**Tuning the volume per atom of GaAlN2 (P3m1) through the biaxial strain in the (10-10) plane**

The volume per atom of GaAlN2 (P3m1) should come to 10.85 Å³, within 0.02 Å³. The question is which biaxial strain in the (10-10) plane achieves this, and PBE calculations in ABINIT settle it. The calculations could be run only at -2.4, -1.6, -0.8 and 0 %.

The search begins at -0.8 %, which gives 11.09 Å³. The value stands too high at this point. Because stretching a crystal usually gives it more volume, the right move is clear. The search goes to -2.4 %. There it finds 10.85 Å³. This result is close enough to the target of 10.85 Å³. The search is over after two runs.